### Setting the volume per atom of LuAlO3 (R3c) by share of Lu replaced by In

The task is to determine the share of Lu replaced by In that brings the volume per atom of LuAlO3 (R3c) to 10.464 Å³ within 0.010 Å³. All runs use SevenNet-l3i5 in SevenNet. Only the settings 0, 25, 50, 75 and 100 % can be run.

The search starts at 75 %, which gives 10.511 Å³. With the value too high and no direction yet known, the next setting is 100 %. Result: 10.560 Å³.

By a linear estimate, the target lies at about 51 %. Running at the nearest available setting, 50 %, gives 10.458 Å³. This is within tolerance of the target, and the search ends.

The table below lists every run described above, in order of execution.

\begin{tabular}{lr}
\hline
share replaced (\%) & volume per atom (Å³) \\
\hline
75 & 10.511 \\
100 & 10.560 \\
50 & 10.458 \\
\hline
\end{tabular}